Searching crystals of three elements for a wanted maximum zone-centre phonon frequency without LO shift

The aim here is to find, among 9 crystals of three elements, one with a maximum zone-centre phonon frequency without LO shift of 300.0 cm⁻¹ to within 20.0 cm⁻¹. Each candidate is calculated in turn using MACE-MPA-0 in MACE 0.3.16.

The mean nearest-neighbour distance of every candidate is already known from earlier calculations. The table below collects these values.

```
candidate          mean nearest-neighbour distance (Å)
GePb3C2 (C222_1)                                 2.402
Mn2Co3Ni3 (P-4m2)                                2.512
TaCrN2 (R-3m)                                    2.093
HfGeO4 (P-42_1m)                                 1.945
Fe3Co2Pd7 (P-4m2)                                2.689
HfSiC2 (R3m)                                     1.983
CoNi2Pd (R3m)                                    2.510
CuBiO2 (Pnma)                                    2.101
Mn2Fe3Ni5 (P2/m)                                 2.523
```

Earlier results for crystals of three elements show that those with a larger mean nearest-neighbour distance mostly have a lower maximum zone-centre phonon frequency without LO shift, which helps guide the choice here. First up is CuBiO2, which gives 419.4 cm⁻¹. With the result above the target, we try GePb3C2, whose mean nearest-neighbour distance of 2.402 Å is larger. Its result is 393.2 cm⁻¹. Since the result is above the target, the next candidate should have a larger mean nearest-neighbour distance. We pick Mn2Fe3Ni5 (2.523 Å), which gives 258.7 cm⁻¹. From a linear estimate based on the last two results, the target lies at a mean nearest-neighbour distance of about 2.486 Å. Among those left, CoNi2Pd is nearest (2.510 Å) and gives 261.2 cm⁻¹. Taken together, the results and the rule behind the search suggest that the wanted crystal has a mean nearest-neighbour distance somewhere between 2.402 Å and 2.510 Å. Among the candidates not yet tried, there is none in that range, and so the search closes without a match. Of everything computed, CoNi2Pd's 261.2 cm⁻¹ came nearest.